To answer at which biaxial strain in its plane the film height of Hf2TeSeS2 (single layer) reaches 3.232 Å within 0.008 Å, runs with PBE in CP2K are carried out. Only the settings -2.4, -1.2, 0, +1.2 and +2.4 % were available for the runs.

A first run is made at 0 % and gives 3.270 Å. This is too high, and a single run does not show which way to go, so a second run is made at +1.2 %. It gives 3.230 Å. This is within the tolerance, so the search ends here.